Search over thickness of a film with (111) faces for a target mean nearest-neighbour distance in Ru (fcc)

This search looks for the thickness of a film with (111) faces at which Ru (fcc) has a mean nearest-neighbour distance of 2.7012 Å, within 0.0020 Å. Each run uses EAM in LAMMPS 22 Jul 2025. Runs are available only at 4.4, 8.8, 13.2 and 17.6 Å.

At 13.2 Å, the first run gives 2.7098 Å. This is above the target. A second run at 4.4 Å is needed to see the trend. It gives 2.6786 Å. The runs at 4.4 Å and 13.2 Å lie on either side of the target. The next setting, 8.8 Å, lies between them. The result is 2.7021 Å. No further runs are needed. The tolerance is met.

The table below lists all runs described above, in the order in which they were made.

\begin{tabular}{lr}
\hline
thickness (Å) & mean nearest-neighbour distance (Å) \\
\hline
13.2 & 2.7098 \\
4.4 & 2.6786 \\
8.8 & 2.7021 \\
\hline
\end{tabular}